### Screening films with (100) faces for ionisation energy

Calculations with r2SCAN in GPAW, carried out for one candidate at a time, are used to find which of 14 films with (100) faces has an ionisation energy of 8.374 eV within 0.200 eV. The table below lists the band gap of each candidate, taken from earlier calculations.

```
candidate       crystal structure             film  band gap (eV)
Mg2SeS(100)                  Pmmn            9.4 Å          1.721
Al4InSb4P(100)                I-4            9.6 Å          0.655
BaCdAsF(100)               P4/nmm            8.8 Å          1.254
GeO2(100)                  rutile           11.1 Å          2.749
Cd2TeSe(100)               P4/nmm            8.3 Å          1.312
KMgBi(100)                 P4/nmm            9.7 Å          0.927
Al2B3As5(100)                  C2            8.2 Å          0.875
SiGe5(100)                  I-4m2  4.0 Å, H-capped          2.275
BiPO4(100)                   Cmcm           10.5 Å          3.674
Al2GaAs3(100)                Imm2           12.1 Å          1.367
Sc3InN4(100)               I4/mmm            4.5 Å          1.663
HfSiO4(100)               P-42_1m            9.0 Å          5.190
RbO(100)                     Immm           12.5 Å          1.479
TiGeO4(100)               P-42_1m            9.1 Å          2.529
```

In earlier work on films with (100) faces, crystals with a larger band gap were mostly found to have a higher ionisation energy. The search uses this tendency to select candidates.

The search begins with Al4InSb4P(100), whose ionisation energy comes out as 5.083 eV. The value lies below the target. The search therefore moves to GeO2(100), with a larger band gap of 2.749 eV, and obtains 8.784 eV. Following a straight line through the two most recent results leads to a band gap near 2.517 eV. The next candidate is therefore TiGeO4(100), at 2.529 eV, giving 8.248 eV. With its result inside the tolerance, this crystal is the one sought, and no further candidates are examined.